For TiTa2Co9 (P4/mmm), the pressure is varied until the volume per atom comes to 11.66 Å³ within 0.02 Å³. Runs use VASP 6.6.1 with LAK. Only the settings 0, 2.5, 5, 7.5 and 10 GPa are available for runs.

The first run, at 5 GPa, gives 11.78 Å³. It is known that pressure lowers the volume per atom. As the value so far is too high, 10 GPa is chosen next and yields 11.56 Å³.

The last two runs give a linear estimate of about 7.7 GPa, so the next run is at 7.5 GPa, the nearest available setting. It gives 11.67 Å³. That is close enough to 11.66 Å³, and no further runs are made.